The goal is a band gap of 1.978 eV, within 0.090 eV. The candidates are 11 crystals of space group C2/m. We compute them one by one using LDA in VASP 6.6.1. From earlier calculations, we already know the mean nearest-neighbour distance of each candidate. Here they are.

```
candidate   mean nearest-neighbour distance (Å)
AlInO3                                     1.91
Nb4ZnPt                                    2.77
Li5AgCl6                                   2.50
HfGe3O8                                    1.90
Sc3GaIn2N6                                 2.18
Ge5Sn2S7                                   2.61
ZrTi3O8                                    1.95
As2Te3                                     2.84
W3Mo2                                      2.71
LiAsI4                                     2.85
Co3Pd4                                     2.50
```

Earlier results give us a hint for crystals of space group C2/m. Those with a larger mean nearest-neighbour distance mostly have a smaller band gap. We let this guide the choice.

We calculate Co3Pd4 first and get 0.000 eV. The result is too low, so the next mean nearest-neighbour distance should be smaller. HfGe3O8 has 1.90 Å. It gives 2.192 eV. The last two results define a straight line. That line reaches the target near a mean nearest-neighbour distance of 1.96 Å. So we take ZrTi3O8, at 1.95 Å, and get 1.916 eV. This meets 1.978 eV within the tolerance. So the search has found its crystal.